### Adjusting share of S replaced by I to reach a target lattice parameter c in Cu2ZnSnS4 (I-4)

For Cu2ZnSnS4 (I-4), the share of S replaced by I is varied until the lattice parameter c comes to 11.229 Å within 0.080 Å, with each run calculated by r2SCAN in the unnamed code. The available settings are 0, 6.25, 12.5 and 25 %, and runs at settings in between are not possible.

A first run at 6.25 % comes out at 10.970 Å. Since the value is too low and a single run gives no direction, 12.5 % is tried next, with a result of 11.070 Å. Using a straight line through the two latest results gives about 22.4 %, and the run at 25 %, the nearest setting, gives 11.470 Å. At this point the search stops with no setting inside the tolerance. For the neighbours 12.5 % and 25 % the results enclose 11.229 Å, and the nearer one is 12.5 %, with 11.070 Å. Drawing a straight line between the two results gives about 17.5 % for the target.